The biaxial strain in the (010) plane at which Si4Ge7Sn (Cm) reaches the wanted volume per atom

We looked for the biaxial strain in the (010) plane that brings the volume per atom of Si4Ge7Sn (Cm) to 23.66 Å³, with a tolerance of 0.03 Å³, using GFN1-xTB in tblite. Our choice was restricted to the settings we could actually run, which were -2.25, -1.5, -0.75 and 0 %.

We started at 0 % and got 24.10 Å³.

Our current value is too high. From physics we expect that stretching a crystal usually gives it more volume. Following that, we chose −1.5 %, and it gave 23.68 Å³.

We stopped here, since this result is within the tolerance. In total the search took two runs.